Solution: a crystal among crystals that contain chlorine with a set band gap

Among 11 crystals that contain chlorine, we look for one with a band gap within 0.2 eV of 3.0 eV. Calculations with LDA in FLEUR MaX-R8.1 are run for one candidate at a time. The crystal structures were relaxed beforehand with PBEsol. We already know the mean atomic mass of each candidate. The values are these:

| candidate | structure | mean atomic mass (u) |
|---|---|---|
| NaCl | rock salt | 29 |
| Rb2HfCl6 | Fm-3m | 62 |
| Rb2TiCl6 | Fm-3m | 48 |
| BaCdCl2F2 | R-3m | 60 |
| KCl | rock salt | 37 |
| CsCuCl3 | P6_3/mmc | 61 |
| Ag4AsCl | R-3m | 90 |
| Sr2SbCl | P3m1 | 83 |
| BaSrPCl | P4/mmm | 73 |
| Rb2PtCl6 | Fm-3m | 64 |
| Na4ClF3 | Pm-3m | 23 |

The choice is guided by earlier results for crystals that contain chlorine, in which a higher mean atomic mass mostly comes with a smaller band gap. For the first candidate, CsCuCl3, the calculation gives 0.0 eV. Too low. A lower mean atomic mass should help, so the next candidate is NaCl, with a mean atomic mass of 29 u. It gives 4.8 eV. A straight line through the last two results puts the target at a mean atomic mass of about 41 u. Among the remaining candidates, KCl comes nearest, with 37 u, and gives 4.8 eV. The value exceeds the target, which points to a crystal with a higher mean atomic mass. BaCdCl2F2 has 60 u, and its calculation gives 3.1 eV. This is the crystal we were looking for, so the search ends here.